The task is to find, among 12 crystals of the NiAs type, a crystal whose lattice parameter a is 3.086 Å, to within 0.070 Å. Each candidate is calculated in turn with LDA in SIESTA.

Each candidate's mean atomic mass is known in advance. The values are as follows.

| candidate | mean atomic mass (u) |
|---|---|
| ZrSi | 60 |
| LiBi | 108 |
| NiAs | 67 |
| NbC | 52 |
| AlN | 20 |
| AlNi | 43 |
| AuSn | 158 |
| MgS | 28 |
| TiAs | 61 |
| BN | 12 |
| InP | 73 |
| WN | 99 |

Earlier results for crystals of the NiAs type show that those with a higher mean atomic mass mostly have a larger lattice parameter a, and this guides the choice of candidates.

1. The first candidate is AlNi, with a lattice parameter a of 2.674 Å.
2. That is too low, so the next candidate should have a higher mean atomic mass: InP, at 73 u. It gives 3.821 Å.
3. A linear estimate from the two most recent results suggests a mean atomic mass of roughly 54 u. The closest candidate left is NbC, at 52 u, which yields 3.082 Å.

This crystal therefore meets the target, and the search stops after three runs.